A search of crystals that contain indium for a given longitudinal speed of sound

Exercise: which of 10 crystals that contain indium has a longitudinal speed of sound of 4.576 km/s, within 0.100 km/s? The longitudinal speed of sound is calculated one candidate at a time with PET-OMat-S in UPET.

Each candidate's mean atomic mass, known in advance, is given below.

| candidate | mean atomic mass (u) |
|---|---|
| GaIn3N4 (Pm) | 58.8 |
| Al3GaIn2N6 (P3m1) | 38.7 |
| Sc3Al3Ga3In2BN12 (P3) | 34.7 |
| In7AsP6 (R3m) | 76.0 |
| Y2AlInN4 (P-4m2) | 47.0 |
| AlInAu2O4 (R-3m) | 75.0 |
| In6SbP5 (P3m1) | 80.5 |
| InAs (Pa-3) | 94.9 |
| AlGaIn2P4 (Pmm2) | 56.3 |
| In2BSb3 (Imm2) | 101.0 |

Earlier results for crystals that contain indium show that those with a higher mean atomic mass mostly have a lower longitudinal speed of sound. This guides the choice of the next candidate.

1. We begin with In2BSb3 and obtain 3.826 km/s.
2. The result is below target, so a lower mean atomic mass is called for. InAs has 94.9 u and comes out at 3.666 km/s.
3. This departs from the rule of thumb, since the result for InAs moved away from the target. The mean atomic mass is not all that counts. The search continues. Being too low, the result pointed to a lower mean atomic mass. In6SbP5 (80.5 u) was calculated next and gave 4.271 km/s.
4. A straight line through the last two results puts the target at a mean atomic mass of about 73.2 u. Of the remaining candidates, AlInAu2O4 comes nearest (75.0 u). It gives 4.525 km/s.

This crystal is the one sought, and the search ends.